Using PBEsol in GPAW, the minimum direct gap was computed candidate by candidate to find, among 8 crystals that contain silver, one at 2.5 eV within 0.1 eV. All calculations used structures previously relaxed with PBE.

The following table contains the mean atomic mass of all candidates, which was known in advance.

```
candidate,mean atomic mass (u)
TaNbAg2O6 (R3),58.56
AgSbSe2 (P3m1),96.89
ZnAg2SiSe4 (I-4),78.14
Ag2PbO2 (C2/c),90.99
Na3Ag2Cl5 (C2/m),46.20
CuAgBr2 (P3m1),82.81
LiTaNbAgO6 (R3),48.47
TiAg2WO6 (R3),54.34
```

Among crystals that contain silver, a higher mean atomic mass had mostly gone with a smaller minimum direct gap in earlier results, and this was used to select the next candidate. First, 2.2 eV was obtained for LiTaNbAgO6. To raise the result, we selected Na3Ag2Cl5, whose mean atomic mass of 46.20 u was lower, and obtained 2.5 eV. This value fell within the tolerance, so the crystal was accepted and the search was concluded.